The aim is to find, among 15 crystals of space group I4mm that contain copper, one with a lattice parameter a of 2.8695 Å, give or take 0.0600 Å. Candidates are calculated one by one with PBE in SIESTA 5.4.2. Here is the mean atomic mass of every candidate, which is known beforehand.

| candidate | mean atomic mass (u) |
|---|---|
| AlNiCu | 49.7 |
| InCuSn | 99.0 |
| AlIn3Ni2Cu2 | 77.0 |
| InCu2AuSn2 | 112.7 |
| NiCu2AuSn2 | 103.4 |
| CuAgSn | 96.7 |
| TiNiCu | 56.7 |
| AlCuSn | 69.7 |
| TiAlCu | 46.1 |
| Cu2AuPdSn2 | 111.3 |
| InCu2Au2Sb | 126.3 |
| InCu2AgAu2 | 124.0 |
| Cu2AgAuSn2 | 111.6 |
| Al3InNi2Cu2 | 55.0 |
| BaZrCuO4 | 50.9 |

Earlier results for crystals of space group I4mm that contain copper show that those with a higher mean atomic mass mostly have a larger lattice parameter a, which helps guide the choice.

The first candidate is InCu2AuSn2, with a lattice parameter a of 4.3652 Å. The result is above the target. Moving to a lower mean atomic mass, we try AlNiCu (49.7 u), which gives 2.9389 Å. A linear estimate from the last two results points to a mean atomic mass of about 46.6 u. The closest remaining candidate is TiAlCu (46.1 u), which gives 2.8669 Å. This crystal meets the target, so the search is done.